The question is which biaxial strain in the (001) plane gives TiNbSi2 (Immm) a Fermi velocity of 5.45 ×10⁵ m/s, with a tolerance of 0.01 ×10⁵ m/s. PBE calculations in CP2K settle it. Runs are restricted to -0.5, 0, +0.5 and +1 %, and the search is confined to these settings.

The search begins at +0.5 %, with a result of 5.38 ×10⁵ m/s. That is too low, and one run does not show which way to go, so a second run follows at 0 %. It gives 5.43 ×10⁵ m/s. The last step went the right way but not far enough, so -0.5 % comes next. It gives 5.45 ×10⁵ m/s. This is within the tolerance. The search is complete after three runs.